**Progress on matching a set band gap among crystals of space group R3m**

We set out to find which of 11 crystals of space group R3m has a band gap of 1.040 eV, within 0.100 eV, calculating the band gap with LDA in GPAW for one candidate at a time. We took the crystal structures as relaxed earlier with PBEsol. Below, each candidate appears with its mean atomic mass, which was available from the outset.

| candidate | mean atomic mass (u) |
|---|---|
| Si3Ge | 39.22 |
| CsSe3Cl | 81.05 |
| Mg2AsCl | 39.75 |
| AgCNO | 37.47 |
| RbLiIBr | 74.80 |
| Al2O3 | 20.39 |
| TiVCN | 31.21 |
| GeSe | 75.80 |
| SrCu3AuSb2 | 102.68 |
| GeSn3Se4 | 93.08 |
| HfWSiC | 100.61 |

Among crystals of space group R3m, a higher mean atomic mass has generally gone together with a smaller band gap in earlier results, so the search was steered accordingly. For HfWSiC, the first candidate, the band gap turned out to be 0.000 eV. As that fell short of the target, CsSe3Cl followed, a crystal with a lower mean atomic mass (81.05 u), and it gave 1.049 eV. That matches the target of 1.040 eV, and the search was complete.